Calculations with PBEsol in VASP 6.6.1 are used to find, among 11 crystals that contain molybdenum, one whose bulk modulus equals 357.7 GPa within 6.0 GPa. One candidate is calculated at a time. The volume per atom of each candidate is known from earlier calculations and is listed below.

| candidate | structure | volume per atom (Å³) |
|---|---|---|
| NiMo | P4/mmm | 12.74 |
| MoO3 | P4/nmm | 14.00 |
| AlRu2Mo | P4/mmm | 13.88 |
| TiMoCN | P4/mmm | 9.78 |
| AlCu2Mo | F-43m | 13.28 |
| AlPtMo6 | Pm-3 | 15.08 |
| TiTaW2Mo4 | P4/mmm | 15.63 |
| ZrMoC2 | P4/mmm | 11.30 |
| MoN2 | P6_3/mmc | 9.31 |
| NbMo3 | Cmmm | 15.81 |
| Mo6SiGe | Pm-3 | 14.61 |

Among crystals that contain molybdenum, a larger volume per atom has mostly gone with a lower bulk modulus in earlier results, and the search uses this as a guide.

The search starts with MoO3, which gives 120.9 GPa.

Since the result is below target, MoN2 is chosen for its smaller volume per atom of 9.31 Å³. It gives 354.3 GPa.

The result is close enough to 357.7 GPa, so this is the crystal that was looked for. The search took two runs.